# The effective electron mass of crystals of three elements and the search for a target value

In this section I try to find which of 13 crystals of three elements has an effective electron mass of 0.414 mₑ to within 0.020 mₑ, calculating the effective electron mass of one candidate after another with LDA in GPAW 26.7.0 with local orbitals. For the structures, I used geometries that had been relaxed earlier with r2SCAN+D3(BJ).

The following table summarises the minimum direct gap of each candidate as known from earlier calculations.

```
candidate   structure  minimum direct gap (eV)
H2SeO4     P2_12_12_1                      3.6
Ga4TeSe3         P3m1                      0.4
SnSeS            P3m1                      1.2
TeH2O4     P2_12_12_1                      1.7
Hf2SnS6          C2/m                      1.1
ZrSn3S8          P2/m                      0.8
H2SO4      P2_12_12_1                      6.4
Ga2SeS             Cm                      1.6
Ga3InS4          P3m1                      1.1
In2SeS             Cm                      1.3
Ga4TeSe3         P2/m                      0.5
Bi6Te7Se2        C2/m                      0.4
Ga3InSe4         P3m1                      0.5
```

The choice of candidates was guided by earlier results for crystals of three elements, which show that those with a larger minimum direct gap mostly have a larger effective electron mass as well.

The first calculation was done for In2SeS, and the result is 0.245 mₑ.

Because the last result is too low, H2SeO4 was taken next, as its minimum direct gap of 3.6 eV is larger, and the calculation gives 0.609 mₑ.

A straight line through the last two results puts the target at a minimum direct gap of about 2.4 eV. Of the remaining candidates, TeH2O4 comes closest with 1.7 eV, and it gives 0.581 mₑ.

This is too high, so the next candidate should have a smaller minimum direct gap: Ga2SeS, with a minimum direct gap of 1.6 eV, which gives 0.295 mₑ.

After four runs, the search ends without a match. Judging from the results so far and the rule that guided the search, the crystal we are looking for should have a minimum direct gap between 1.6 eV and 1.7 eV, yet none of the candidates still untried falls in that range. The closest result came from Ga2SeS, with 0.295 mₑ.